A search over crystals that contain tin for a given volume per atom

Which of 12 crystals that contain tin has a volume per atom of 13.6 Å³, within 0.6 Å³? The volume per atom is calculated for one candidate at a time, with PET-MAD-S 1.6 in UPET.

The candidates and their known mean atomic mass are as follows.

| candidate | structure | mean atomic mass (u) |
|---|---|---|
| Ge2SnPb5C2 | R3m | 132.4 |
| GeSnSb4Te8 | Cm | 121.4 |
| AlSn | NiAs type | 72.8 |
| CuAgAuSn | P3m1 | 121.8 |
| GeSn5C2 | R3m | 86.3 |
| Cd2Sn2Bi3Sb | C2 | 151.4 |
| Si4GeSn3 | Cm | 67.6 |
| Sn2P | I4_1/amd | 89.5 |
| SrCaSn2O6 | Fm-3m | 46.1 |
| SnPb5Se3S3 | Cm | 124.0 |
| BeSnTeC | I2_12_12_1 | 66.8 |
| AlInSn4P2 | P-6m2 | 84.8 |

Among crystals that contain tin, a higher mean atomic mass has mostly been found together with a larger volume per atom in earlier results. The search makes use of this.

We begin with Sn2P, which gives 23.5 Å³.

This is too high, so a crystal with a lower mean atomic mass is chosen next: SrCaSn2O6, with a mean atomic mass of 46.1 u. It gives 13.2 Å³.

This crystal is therefore the one that was sought, and the search ends here.